We search for the strain along [0001] under uniaxial stress that brings the density of LiIO3 (P6_3) to 4.60 g/cm³, allowing 0.01 g/cm³, using PET-OMat-S+D3(BJ) in UPET. Calculations can be done at 0, +1, +2 and +3 % only, which sets the resolution of the answer.

Starting from +3 %, the calculation returns 4.56 g/cm³.

The value so far is too low. Since stretching a crystal usually lowers its density, the next run moves to +2 %. It gives 4.60 g/cm³. That meets the target of 4.60 g/cm³ within the tolerance. The search ends after two runs.